**Crystals of space group F-43m: selection by longitudinal speed of sound**

Which of 13 crystals of space group F-43m has a longitudinal speed of sound of 1.8 km/s, within 0.1 km/s? To answer this, the longitudinal speed of sound is calculated for one candidate at a time with PET-OMat-S in UPET 0.3.1.

Known values of the mean atomic mass for all candidates appear in the table below.

```
candidate    mean atomic mass (u)
MgCr4CuSe8                  66.26
TiMnRhGe                    69.59
ReTeS                      115.29
LuYFe4                      81.21
CsRbSnBr6                   90.72
CsRbInAgCl6                 65.38
Cu6BiPS8                    54.86
LiInPtPb                   131.01
TiCo4Mo                     63.26
TiCu4W                      80.98
NbNiCu2                     69.67
Fe2CoSn                     72.33
Cr4AlS8                     37.80
```

For crystals of space group F-43m, earlier results indicate that the longitudinal speed of sound is mostly lower where the mean atomic mass is higher. This trend guides the choice.

The search starts with Cu6BiPS8, whose longitudinal speed of sound is found to be 4.4 km/s.

Too high a result leads to CsRbSnBr6, a candidate with a higher mean atomic mass (90.72 u). The calculation gives 1.8 km/s.

This crystal is therefore the one sought, and the search ends.